# Screening crystals of space group P4/mmm that contain iodine by minimum direct gap

To find which of 11 crystals of space group P4/mmm that contain iodine reaches a minimum direct gap of 0.73 eV within 0.10 eV, calculations with r2SCAN in VASP are made candidate by candidate. The crystal structures had been relaxed with PBE before these calculations.

Listed below is the mean atomic mass of every candidate, which is known in advance.

```json
[
  {"candidate": "Cs5ICl4", "mean atomic mass (u)": 93.33},
  {"candidate": "RbNaSn2I6", "mean atomic mass (u)": 110.73},
  {"candidate": "Na6IBrO2", "mean atomic mass (u)": 37.67},
  {"candidate": "Rb6IClO2", "mean atomic mass (u)": 70.72},
  {"candidate": "CsRbSn2I6", "mean atomic mass (u)": 121.72},
  {"candidate": "Na6IClO2", "mean atomic mass (u)": 33.23},
  {"candidate": "RbKSn2I6", "mean atomic mass (u)": 112.34},
  {"candidate": "Li6Se2ICl", "mean atomic mass (u)": 36.19},
  {"candidate": "Li6S2ICl", "mean atomic mass (u)": 26.81},
  {"candidate": "CsSnI2Cl", "mean atomic mass (u)": 108.17},
  {"candidate": "K6IBrO2", "mean atomic mass (u)": 47.34}
]
```

For crystals of space group P4/mmm that contain iodine, earlier results indicate that the minimum direct gap is mostly smaller where the mean atomic mass is higher. The search uses this as a guide. First comes RbKSn2I6, with a minimum direct gap of 0.57 eV. Since the result is too low, the next candidate has a lower mean atomic mass. This is CsSnI2Cl, at 108.17 u, and it gives 0.61 eV. Next, because the value is too low, comes Cs5ICl4, whose mean atomic mass of 93.33 u is lower. Its result is 4.60 eV. Taken together, the results so far and the rule guiding the search place the sought crystal at a mean atomic mass between 93.33 u and 108.17 u. None of the candidates not yet computed falls in that range, so the search closes after three runs without a match. The nearest value came from CsSnI2Cl, at 0.61 eV.